# Finding the biaxial strain in the (001) plane at which MnInPd2 (Heusler) reaches a given Fermi velocity

At which biaxial strain in the (001) plane does the Fermi velocity of MnInPd2 (Heusler) come to 8.406 ×10⁵ m/s, within 0.050 ×10⁵ m/s? This is found out here by a series of calculations with SCAN+rVV10, carried out in VASP. A different method, PBEsol, had been used to relax the crystal structures before these calculations were made. For this question, the settings at which runs can be carried out are 0, +1, +2 and +3 %, and no others.

At 0 %, the first run gives 8.629 ×10⁵ m/s.

A value that is too high was found at the first setting, which lies at the edge of the available range. All remaining candidates are on one side of it. +1 % is therefore chosen, and the result is 8.420 ×10⁵ m/s.

The required accuracy has been reached, and the search is finished with two runs.